Here is the question. Which of these 15 crystals that contain tantalum has an elastic constant C11 of 78.3 GPa, within 10.0 GPa? We calculate the elastic constant C11 one candidate at a time, with PBE in the unnamed plane-wave code. The table below lists the volume per atom for each candidate. These values come from earlier calculations.

| candidate | structure | volume per atom (Å³) |
|---|---|---|
| TaRuN2 | P-3m1 | 10.42 |
| TaBe12 | I4/mmm | 8.62 |
| TaWMoN3 | R3 | 10.48 |
| HfTaN2 | P-6m2 | 11.21 |
| NaLiTa2O6 | R32 | 11.57 |
| TaP | I4_1md | 15.88 |
| CaLaTa2O6 | Fm-3m | 13.26 |
| Li2TaPO6 | R3 | 9.10 |
| Ba2ScTaO6 | P4/mmm | 14.29 |
| Sr4TaNbAl2O12 | I4/mmm | 12.34 |
| Ta2Nb3N5 | P-6m2 | 10.94 |
| TaWSe8 | P422 | 23.05 |
| K2TaBiO6 | P4/mmm | 14.15 |
| Na2TaNbO6 | P4/m | 12.24 |
| Ta6Cr7 | R-3m | 14.78 |

Here is a rule of thumb for crystals that contain tantalum. When the volume per atom is larger, the elastic constant C11 is mostly lower. Earlier results support this, and we use it to choose.

The first candidate is Na2TaNbO6. Its elastic constant C11 comes out at 221.5 GPa. The result is too high, so the next volume per atom should be larger. TaP has 15.88 Å³. It gives 369.6 GPa. That is a step back. TaP moved away from the target, against the trend. So the volume per atom alone does not decide it. We are above the target, which points to a larger volume per atom. The next candidate is TaWSe8, with a volume per atom of 23.05 Å³, and it gives 79.6 GPa. That result falls inside the tolerance. The search ends here with this crystal, after three runs.